Which of 11 single layers that contain sulfur has a minimum direct gap of 1.638 eV, within 0.030 eV? The minimum direct gap is calculated with WC in SIESTA 5.4.2, one candidate at a time. The mean nearest-neighbour distance of each candidate is known from earlier calculations. The values are listed below.

| candidate | mean nearest-neighbour distance (Å) |
|---|---|
| In2SeS | 2.5917 |
| W2TeS3 | 2.4622 |
| GeBiSbS4 | 2.6531 |
| MoSeS | 2.4552 |
| GaTlSeS | 2.5557 |
| W2Se3S | 2.4775 |
| BiSbS3 | 2.7545 |
| ZrHfSn2S8 | 2.5395 |
| PtSnS4 | 2.4313 |
| Pt2SnS6 | 2.4194 |
| HfSeS | 2.5764 |

Earlier work on single layers that contain sulfur shows a trend. A larger mean nearest-neighbour distance mostly comes with a smaller minimum direct gap. The next candidate is chosen with this in mind.

1. BiSbS3 is calculated first. It gives 1.201 eV.
2. The result is too low. We turn to a smaller mean nearest-neighbour distance and choose GeBiSbS4 (2.6531 Å). It yields 0.930 eV.
3. For GeBiSbS4, the value moved away from the target, contrary to the rule of thumb. The mean nearest-neighbour distance alone does not decide the result. We continue. Since the result is too low, PtSnS4 comes next. Its mean nearest-neighbour distance of 2.4313 Å is smaller. The calculation gives 1.718 eV.
4. The last two results suggest, on a straight line, a mean nearest-neighbour distance of about 2.4538 Å. So MoSeS comes next, with 2.4552 Å. It gives 1.655 eV.

This crystal meets the target of 1.638 eV. No more candidates need testing.